Screening of crystals that contain fluorine for a prescribed formation energy

Among 10 crystals that contain fluorine, a crystal with a formation energy of -2.75 eV/atom (tolerance 0.10 eV/atom) is sought. Each candidate is calculated separately with PET-MAD-S 1.6 in UPET 0.3.1. Each candidate is listed with its mean atomic mass, which does not need to be calculated.

| candidate | structure | mean atomic mass (u) |
|---|---|---|
| Ag2ClF | P4/mmm | 67.55 |
| Ba2Hf2N3F3 | P-4m2 | 73.07 |
| YInF6 | P4/mmm | 39.71 |
| Au4NF | I-4m2 | 136.81 |
| PbF3 | Fm-3m | 66.05 |
| InF3 | P321 | 42.95 |
| CaLiF3 | cubic perovskite | 20.80 |
| BaGaCuF6 | P312 | 42.73 |
| AlCdS2F | P4/mmm | 44.50 |
| SrF2 | Pnma | 41.87 |

For crystals that contain fluorine, earlier results indicate that mean atomic mass and formation energy mostly rise together: a higher mean atomic mass goes with a higher formation energy. This relation is used to select candidates.

Run 1, YInF6: -3.59 eV/atom. Below target. Selecting a higher mean atomic mass: PbF3, mean atomic mass 66.05 u, result -2.30 eV/atom. The value is too high. AlCdS2F, with its lower mean atomic mass of 44.50 u, is calculated next and yields -1.48 eV/atom. AlCdS2F moves the result in the wrong direction. The rule based on mean atomic mass does not hold in this case, and the search is continued. Since the value exceeds the target, the search moves to a lower mean atomic mass. SrF2, at 41.87 u, gives -4.24 eV/atom. To raise the result, InF3 is chosen, whose mean atomic mass is higher (42.95 u). Its value is -2.80 eV/atom. The result agrees with the target of -2.75 eV/atom within the tolerance. This crystal is therefore the one sought, found after five runs.